Which of 13 crystals of space group Pm has a density of 9.257 g/cm³, within 0.300 g/cm³? Candidates were calculated one at a time with SevenNet-0 in SevenNet 0.13.0.

The candidates, with their mean atomic mass as already known:

<table>
<tr><th>candidate</th><th>mean atomic mass (u)</th></tr>
<tr><td>K2La2SiC3O12</td><td>31</td></tr>
<tr><td>HfSiGe2O8</td><td>40</td></tr>
<tr><td>Ni4Pt3IrSi8</td><td>77</td></tr>
<tr><td>Co3RuSiGe</td><td>63</td></tr>
<tr><td>Ni2PdRuSi4</td><td>55</td></tr>
<tr><td>NiPt7Si6Ge2</td><td>109</td></tr>
<tr><td>YAl2GaO6</td><td>31</td></tr>
<tr><td>AlGa3As3N</td><td>59</td></tr>
<tr><td>Co2NiPtSi4</td><td>60</td></tr>
<tr><td>AlGa3SbAs3</td><td>73</td></tr>
<tr><td>Hf2Ta3MnSb2</td><td>150</td></tr>
<tr><td>Si2GeSn3N8</td><td>43</td></tr>
<tr><td>W2Mo2Si5Ge3</td><td>76</td></tr>
</table>

For crystals of space group Pm, a higher mean atomic mass had mostly gone with a higher density in earlier results, and this was used to decide which candidate to try. The calculation for K2La2SiC3O12, taken first, gave 3.451 g/cm³. Too low, so the search moved to a higher mean atomic mass, choosing Ni4Pt3IrSi8 at 77 u. It gave 9.272 g/cm³. This one fell within the tolerance and was taken as the result of the search for 9.257 g/cm³.